The candidates are 11 crystals of space group R3c. The goal is a minimum direct gap of 3.23 eV, within 0.08 eV. We calculate the minimum direct gap of one candidate after another, with PBE0 in VASP 6.6.1. Relaxation of the structures was done earlier, with PBEsol.

The mean atomic mass of each candidate is already known:

| candidate | mean atomic mass (u) |
|---|---|
| MgTiO3 | 24 |
| CdTiO3 | 42 |
| Ag3AsS3 | 71 |
| Li3BiSe3 | 67 |
| Li3BiS3 | 47 |
| GaInO3 | 47 |
| Li3BiTe3 | 88 |
| ScInO3 | 42 |
| Au3AsS3 | 109 |
| Cu3AsS3 | 52 |
| Na3AsS3 | 34 |

For crystals of space group R3c, those with a higher mean atomic mass mostly have a smaller minimum direct gap. This guides the choice.

1. The calculation for Au3AsS3 comes first. It gives a minimum direct gap of 2.96 eV.
2. Below the target. The next candidate, Li3BiTe3, has a lower mean atomic mass of 88 u. It gives 3.20 eV.

This is the crystal we were looking for.